This search looks for the strain along [001] under uniaxial stress that gives SiGeS4 (I-4) a band gap of 4.106 eV, to within 0.006 eV. Each run is a PBE0@PBE calculation in GPAW. Structure relaxation was done earlier, with PBE. Calculations are available only at -1.5, 0, +1.5 and +3 %.

The search starts at 0 %. This gives 4.140 eV. This is too high. One run does not show which way to go. A second run is made at +1.5 %. It gives 4.104 eV.

At +1.5 %, the result of 4.104 eV meets the target of 4.106 eV. The search ends after two runs. Interpolating between the runs, exactly 4.106 eV corresponds to about +1.42 %.